Control of minimum direct gap in Nb2O5 (C2/m) by strain along [100] under uniaxial stress

At what strain along [100] under uniaxial stress does the minimum direct gap of Nb2O5 (C2/m) reach 2.82 eV, within 0.01 eV? Calculations with PBEsol in Quantum ESPRESSO are used to answer this. Calculations are available only at -1, 0, +1 and +2 %.

The first run, at 0 %, gives 2.89 eV. This lies above the target, and the direction is not yet known. The second run, at -1 %, gives 2.95 eV. Drawing a straight line through the last two results gives about +1.2 % for the target. We use +1 %, the nearest available setting, and obtain 2.82 eV. The result lies within the tolerance, so the search stops here.